**Locating a target value of bulk modulus among crystals of three elements**

The aim of this search is to identify, among 9 crystals of three elements, one whose bulk modulus equals 66.04 GPa to within 3.00 GPa. Each candidate was calculated individually with MACE 0.3.16 at the MACE-MPA-0+D3(BJ) level. The volume per atom of each candidate, as known from earlier calculations, is listed in the table below.

| candidate | structure | volume per atom (Å³) |
|---|---|---|
| SiBiTe3 | P-31m | 31.86 |
| KBiS2 | R-3m | 26.63 |
| Li8SnO6 | P6_3cm | 9.94 |
| GaSiO3 | P-31m | 11.58 |
| CuInS2 | R-3m | 22.42 |
| SiSn3Se8 | P-3m1 | 24.56 |
| Zn5HgS6 | P3m1 | 20.45 |
| Ca3SiS | Imma | 27.08 |
| Al4AsP3 | Amm2 | 20.71 |

Among crystals of three elements, a larger volume per atom has in earlier results mostly gone with a lower bulk modulus. The selection of candidates was guided accordingly.

The first candidate is Ca3SiS, for which the bulk modulus comes out at 39.54 GPa. The value lies below the target. The next candidate, CuInS2, has a smaller volume per atom of 22.42 Å³ and yields 65.00 GPa. This is the crystal sought, identified after two runs.